# CdF2 (fluorite): finding the pressure that gives the wanted mean nearest-neighbour distance

To find the pressure at which the mean nearest-neighbour distance of CdF2 (fluorite) comes to 2.333 Å, give or take 0.003 Å, I did a series of r2SCAN runs in GPAW 26.7.0. Runs are possible at 0, 4, 8 and 12 GPa and at no other settings.

First run: 12 GPa, result 2.268 Å. The result so far is too low. Since pressure usually brings the atoms closer together, I moved to 4 GPa, which gives 2.307 Å. The linear estimate from the last two points is about −1.3 GPa. I ran the closest available setting, 0 GPa, and got 2.332 Å. That is within the tolerance, so the search ends here.

All runs mentioned so far, in the order I made them:

| pressure (GPa) | mean nearest-neighbour distance (Å) |
|---|---|
| 12 | 2.268 |
| 4 | 2.307 |
| 0 | 2.332 |